Among 9 crystals of space group Fmm2 that contain phosphorus, we look for a density of 3.620 g/cm³ within 0.090 g/cm³, computing each candidate with LDA in CP2K 2026.2.

The candidates and their known mean atomic mass are:

```
candidate     mean atomic mass (u)
AlB3As2P2                    33.90
BP                           20.89
B8PN7                        13.47
Al4P2TeSe                    47.06
Al3BAs2P2                    37.94
AlGa3As2P2                   55.99
Al3GaAs2P2                   45.31
AlB2P3                       23.59
AlGaIn2As2P2                 67.27
```

Earlier results for crystals of space group Fmm2 that contain phosphorus show that those with a higher mean atomic mass mostly have a higher density. This guides the choice of the next candidate.

Candidate one is BP, which yields 2.183 g/cm³. Since the result is too low, we go to a higher mean atomic mass: Al3GaAs2P2, at 45.31 u, gives 3.569 g/cm³. With 3.569 g/cm³, Al3GaAs2P2 reaches the target of 3.620 g/cm³. We stop after two runs.